This entry records a search for the biaxial strain in the (100) plane at which Ba2TiSnO6 (P4/mmm) attains a mean nearest-neighbour distance of 2.1594 Å to within 0.0020 Å, using r2SCAN in the unnamed plane-wave code. Calculations for this entry are available only at -2.4, -1.6, -0.8 and 0 %.

The first run, at 0 %, gives 2.1699 Å.

The value so far is too high, and since stretching a crystal usually moves its atoms apart, the next setting to try is −1.6 %, which gives 2.1475 Å.

A linear estimate from the last two results puts the target near −0.75 %, so the next run is at −0.8 %, the closest setting available, and gives 2.1587 Å.

This result lies within the tolerance, and the search ends.